We searched among 15 crystals of space group Pnma for one with a minimum direct gap of 2.28 eV, within 0.20 eV, calculating the minimum direct gap with mBJ in VASP for one candidate at a time. Structural relaxation had been carried out separately with PBE before the properties were computed. As a guide to the search, the table below lists the mean atomic mass of each candidate, which is already known.

```
candidate  mean atomic mass (u)
Sc2PbS4                    60.8
ZnSeO4                     34.7
MgTiO3                     24.0
Li3AsO4                    20.0
SrF2                       41.9
YHO2                       30.5
YAlO3                      32.8
ZnTeO4                     42.8
MgCuP                      39.6
CdSnO3                     55.8
CsAlH4                     27.3
Li3NO4                     12.4
CsPbI3                    144.2
CdF2                       50.1
ZnSO4                      26.9
```

Earlier results for crystals of space group Pnma show that those with a higher mean atomic mass mostly have a smaller minimum direct gap, and this trend guided the choice among the candidates.

We began with Li3NO4, for which the calculation yields 8.00 eV.

This is above the target, so we turned to a crystal with a higher mean atomic mass, namely Sc2PbS4 (60.8 u), which gives 2.32 eV.

Its value matches the target of 2.28 eV within the tolerance, so this is the crystal that was sought.